For Ti2Si3C5 (P3m1), the strain along [0001] under uniaxial stress that gives a transverse strain of 0.122 %, within 0.020 %, is sought here with LDA in CP2K. The accessible settings are limited to -1, -0.5, +0.5 and +1 %, and no intermediate values can be run.

The first run, at +0.5 %, gives -0.118 %. At this stage the value is too low. Given that a crystal that is stretched in one direction usually shrinks across it, -1 % is the setting to try next, and it gives 0.249 %. Drawing a straight line through the last two results points to about -0.48 %. At -0.5 %, the nearest setting available, the result is 0.122 %. This meets the target of 0.122 % within the tolerance, and no further runs are needed after three runs.